## Finding the strain along [110] under uniaxial stress at which BeTe (zinc blende) reaches a target volume per atom

To find the strain along [110] under uniaxial stress that gives BeTe (zinc blende) a volume per atom of 21.128 Å³ (within 0.030 Å³), I ran a series of GFN1-xTB calculations in tblite. Only the following settings can be run: -2.4, -1.2, 0, +1.2 and +2.4 %.

The first calculation is at 0 % and yields 21.418 Å³. So far the result is too high, and because stretching a crystal usually gives it more volume, the search moves to −2.4 %. That run gives 21.120 Å³. That is within tolerance of the target, so the search stops here.